The question is at which biaxial strain in its plane the electron affinity of ZrBrN (single layer) reaches 4.034 eV, within 0.030 eV. We answer it with r2SCAN+rVV10 calculations in VASP 6.6.1. Before these calculations, all structures had been relaxed with LDA. Only the settings -2, -1, 0, +1 and +2 % can be used here, so any value in between has to be judged from these runs.

Run 1 is at 0 % and yields 4.386 eV. Since the value is too high and one run says nothing about direction, we add a run at +2 %, which yields 4.710 eV. Drawing a straight line through the last two results, the target falls at about −2.2 %. The nearest setting we can use is −2 %. It gives 4.043 eV. This falls inside the tolerance, so no further runs are needed. In total the search took three runs.